## Which of the point defects in crystals that contain arsenic has the wanted change in volume per atom

Calculations with PBE, run in the unnamed plane-wave code, are used here to find which of 12 point defects in crystals that contain arsenic has a change in volume per atom of -1.0 %, within a tolerance of 0.2 %, testing one candidate at a time. Here is the distance to the site's neighbours for each candidate, as found in earlier calculations.

| candidate | crystal structure | defect | mean distance to neighbours (Å) |
|---|---|---|---|
| Al5GaAs2P4 | Cm | Te-doped, cell of 36 atoms | 2.8297 |
| RbZn4As3 | P4/mmm | 12.5% Ga | 2.6015 |
| GaInSbAs | R3m | Sn-doped, cell of 28 atoms | 2.7366 |
| Al2Ga3SbAs4 | R3m | Pb-doped, cell of 30 atoms | 2.7839 |
| Al2In2Sb3As | Pm | Te-doped, cell of 32 atoms | 2.8816 |
| AlIn2AsP2 | P3m1 | Te-doped, cell of 24 atoms | 2.8668 |
| GaInAsP | Cm | Zn-doped, cell of 36 atoms | 2.4113 |
| Ga7Sb3As3P | P1 | Be-doped, cell of 28 atoms | 2.3650 |
| AlGaBAs3 | P3m1 | Si-doped, cell of 54 atoms | 2.3777 |
| Al6As3P2N | P31m | Sn-doped, cell of 36 atoms | 2.3450 |
| In2AsN | R3m | 12.5% Cd, −2% biaxial strain in the (0001) plane | 2.3610 |
| Ga4Bi3As | Amm2 | S-doped, cell of 32 atoms | 2.6252 |

The choice of candidates is guided by what earlier results show for point defects in crystals that contain arsenic: a larger distance to the site's neighbours usually comes with a larger change in volume per atom.

1. Starting with Te-doped Al5GaAs2P4, we find a change in volume per atom of 2.5 %.
2. The last result lies above the target, which calls for a smaller distance to the site's neighbours. The candidate Zn-doped GaInAsP, at 2.4113 Å, yields -1.6 %.
3. Too low, so we move to a larger distance to the site's neighbours. The choice is RbZn4As3 with 12.5% Ga, whose distance to the site's neighbours is 2.6015 Å, and its result is 2.0 %.

That is where the search ends without a match. Judging by the results so far and the rule that guided the search, the crystal we are after should have a distance to the site's neighbours between 2.4113 Å and 2.6015 Å, yet none of the candidates not yet tried falls in that range. The closest result, -1.6 %, came from Zn-doped GaInAsP.